To establish the biaxial strain in the (001) plane that gives Zr3Hf3SiC2N3 (Cm) a mean nearest-neighbour distance of 2.265 Å, within 0.001 Å, a series of PET-OMat-S calculations is run in UPET. Calculations are available only at -0.8, 0, +0.8 and +1.6 %.

A first calculation at 0 % yields 2.262 Å. So far the result is too low. It is known that stretching a crystal usually moves its atoms apart. The search therefore moves to +1.6 %, and the result there is 2.269 Å.

The last two results, joined by a straight line, point to about +0.69 %. The nearest available setting is used, at +0.8 %, and gives 2.265 Å. The result meets the target of 2.265 Å within the tolerance, so the search stops after three runs.